## Finding the share of As replaced by P that gives AlInBiAs (R3m) the wanted longitudinal speed of sound

The question was at which share of As replaced by P the longitudinal speed of sound of AlInBiAs (R3m) reached 3.98 km/s, within 0.01 km/s. I answered it with calculations using r2SCAN+rVV10 in the unnamed plane-wave code. The calculations could only be run at 0, 33.3, 66.7 and 100 %.

I started at 33.3 %, which gave 3.90 km/s.

Too low, and one point was not enough to know the direction. A second run at 66.7 % gave 3.98 km/s.

So the answer was 66.7 %, where the value came out at 3.98 km/s. In total the search needed two runs.